### Finding the biaxial strain in the (100) plane that gives HfSeS (P2/m) a chosen volume per atom

At what biaxial strain in the (100) plane is the volume per atom of HfSeS (P2/m) equal to 23.50 Å³, within 0.04 Å³? PBE+D3(BJ) calculations in GPAW 26.7.0 give the answer. Calculations can be done at 0, +0.75, +1.5 and +2.25 % and at no other setting.

First run: 0 %, result 22.94 Å³. So far the result is too low. Because stretching a crystal usually gives it more volume, the search moves to +0.75 %, which gives 23.22 Å³.

A linear estimate from the last two runs puts the target near +1.50 %. The closest setting, +1.5 %, gives 23.49 Å³. This meets the target of 23.50 Å³ within the tolerance, and the search ends after three runs.

All runs described above are collected here in the order of execution.

```
strain (%)  volume per atom (Å³)
0                          22.94
0.75                       23.22
1.5                        23.49
```